### Search among crystals that contain niobium by volume per atom

This section searches 17 crystals that contain niobium for one with a volume per atom of 13.4 Å³, within 0.8 Å³, calculating one candidate at a time with PBE in VASP.

For each candidate, the table gives the known mean atomic mass.

```
candidate         structure  mean atomic mass (u)
NbAl2N3              P6/mmm                  31.5
Nb2B           antifluorite                  65.5
Nb2WS2                P-6m2                  86.8
Y3NbO2               P6/mmm                  65.3
NbB2                 P6/mmm                  38.2
TaNbSb3    cubic perovskite                 127.8
Ti2NbC3              I4/mmm                  37.4
NbSb            zinc blende                 107.3
Nb3Sn                I4/mmm                  99.4
NbCd3            Cu3Au type                 107.5
NbCl                   Pmma                  64.2
Nb2SnB2O             P4/mmm                  57.0
Nb2SiO2                F222                  49.2
Nb2MoTe6                 P1                 116.4
Nb3BN2               P6/mmm                  52.9
NbAl2                I4/mcm                  49.0
NbBr3                 Fm-3m                  83.2
```

Since earlier results for crystals that contain niobium show a larger volume per atom mostly where the mean atomic mass is higher, the candidates are chosen with this in mind. First comes NbBr3, whose volume per atom comes out as 22.6 Å³. With the value above the target, NbB2 is tried next for its lower mean atomic mass of 38.2 u. The result is 9.3 Å³. A straight line through the last two results puts the target at a mean atomic mass of about 52.1 u. Of the candidates left, Nb3BN2 comes nearest (52.9 u), and it gives 13.2 Å³. The target of 13.4 Å³ is met within the tolerance by this crystal, and no further candidates are needed.